Finding the biaxial strain in the (0001) plane that gives B2SbN (P3m1) the wanted density

Here the target is a density of 5.45 g/cm³ for B2SbN (P3m1), within 0.02 g/cm³, and the quantity we vary is the biaxial strain in the (0001) plane. Calculations are done with r2SCAN in the unnamed plane-wave code. Keep in mind that calculations are available only at -1, 0, +1 and +2 %, so the answer has to be one of these settings.

The first run, at −1 %, gives 5.51 g/cm³. So far the result is too high. Recall that stretching a crystal usually lowers its density. Following that, we try 0 % next and obtain 5.41 g/cm³. No setting meets the tolerance. The target of 5.45 g/cm³ lies between the results for −1 % and 0 %, which are neighbouring settings, but neither result is close enough. The closer of the two is 0 %, with 5.41 g/cm³. A straight line between the two results reaches 5.45 g/cm³ at about −0.4 %.